## Locating a wanted density among crystals of three elements

The task is to find, among 15 crystals of three elements, a crystal whose density lies within 0.30 g/cm³ of 6.00 g/cm³. Candidates are calculated one after the other with PBE in VASP.

The mean atomic mass of each candidate is already known and is listed below.

```
candidate  structure  mean atomic mass (u)
Mn2SeS          R-3m                  55.2
Co3Rh2Ru        P3m1                  80.6
Mg2SnTe3        Immm                  91.7
ZrHf2C3       I4/mmm                  80.7
LaYCl6           P-6                  55.1
Al2CuAg           Cm                  56.3
MnCoRh6        P-6m2                  91.4
LuBiO3          P3m1                  86.4
Sc6InN7         R-3m                  34.5
K2NiF6         Fm-3m                  27.9
CaPb2Cl6      I4/mmm                  74.1
AgAuSn2        P-3m1                 135.6
Pt8SiGe3       P-6m2                 150.6
Zn2CdSe3        Imm2                  80.0
In2Si2O7       Fd-3m                  36.2
```

Among crystals of three elements, a higher mean atomic mass has mostly gone with a higher density in earlier results, and the search uses this as a guide.

For the first candidate, MnCoRh6, the calculated density is 11.16 g/cm³.

This is above the target, and In2Si2O7 is chosen next for its lower mean atomic mass of 36.2 u. It yields 6.08 g/cm³.

This matches the target of 6.00 g/cm³, so the search stops with this crystal.